We calculate the mean nearest-neighbour distance of 10 crystals that contain germanium one by one with PBEsol in VASP until one reaches 1.9555 Å within 0.0300 Å.

We start from the known mean atomic mass of the candidates, listed below.

\begin{tabular}{lrr}
\hline
candidate & structure & mean atomic mass (u) \\
\hline
FeGeSeS & Pmc2\_1 & 59.88 \\
SiGe3 & C2/m & 61.49 \\
Ag2HgGeTe3Se & Ama2 & 118.84 \\
Si4Ge5Sn & I-4 & 59.42 \\
TaNi3Si3Ge & Pm & 64.24 \\
Hf2GeSnO8 & Cmm2 & 56.36 \\
MnPdGe & P-62m & 78.00 \\
MgGeO3 & Cmcm & 28.99 \\
Cd3GeS4 & R3m & 67.26 \\
GeB4 & R-3m & 23.17 \\
\hline
\end{tabular}

The choice follows a trend from earlier results for crystals that contain germanium: where the mean atomic mass is higher, the mean nearest-neighbour distance is mostly larger as well.

For the first candidate, FeGeSeS, the calculation yields 2.4579 Å.

The result is too high. A lower mean atomic mass points to GeB4, with 23.17 u, and the calculation gives 1.8550 Å.

Drawing a straight line through the two latest results, we expect the target at a mean atomic mass of about 29.29 u. We take MgGeO3, at 28.99 u the closest left, and obtain 1.9361 Å.

The value lies within the tolerance, so this is the crystal in question and no further candidates need checking.